The question is which of 11 crystals with the zinc-blende structure has a mean nearest-neighbour distance of 2.46 Å, within 0.03 Å. I calculate the mean nearest-neighbour distance with PBE+D3 in CP2K 2026.2, one candidate at a time.

The table below gives the known mean atomic mass of each candidate.

| candidate | mean atomic mass (u) |
|---|---|
| ZnTe | 96.49 |
| ZnSe | 72.18 |
| LiBr | 43.42 |
| ZnS | 48.72 |
| ZnO | 40.69 |
| BP | 20.89 |
| AgBr | 93.89 |
| AuBr | 138.44 |
| CdS | 72.23 |
| AlAs | 50.95 |
| InP | 72.90 |

Among crystals with the zinc-blende structure, a higher mean atomic mass has mostly gone with a larger mean nearest-neighbour distance in earlier results, so I chose the next candidate on that basis.

1. First run: CdS, giving 2.54 Å.
2. That is too high, so the next candidate should have a lower mean atomic mass. I chose AlAs, whose mean atomic mass is 50.95 u. It gives 2.47 Å.

That matches the target of 2.46 Å, and the search ends after two runs.